This protocol describes a search through 10 crystals of three elements for an effective hole mass of 0.61 mₑ, within 0.10 mₑ. The candidates are calculated one by one with CP2K at the PBE level.

Previous calculations provide the minimum direct gap of all candidates, and we summarise them in the table that follows.

```
candidate          minimum direct gap (eV)
Sc2Si2O7 (C2/m)                        4.4
CsSrCl3 (P1)                           5.2
YAlO3 (R-3)                            4.8
LaScS3 (P3m1)                          1.8
HfTiS4 (I4_1/amd)                      1.1
CdPbF4 (P4/mmm)                        3.5
Al4GaAs5 (R3m)                         1.1
PtSnSe4 (Imma)                         0.4
HfSO (P2_13)                           3.6
Ga4GeO8 (C2/m)                         1.8
```

The choice is guided by earlier results for crystals of three elements. In those, crystals with a larger minimum direct gap mostly show a larger effective hole mass.

For Ga4GeO8, the first candidate, the effective hole mass is 3.20 mₑ. The result is above the target. We therefore choose a candidate with a smaller minimum direct gap, namely PtSnSe4 (0.4 eV), and obtain 0.57 mₑ. Hence this crystal is the one we set out to find, and the search ends.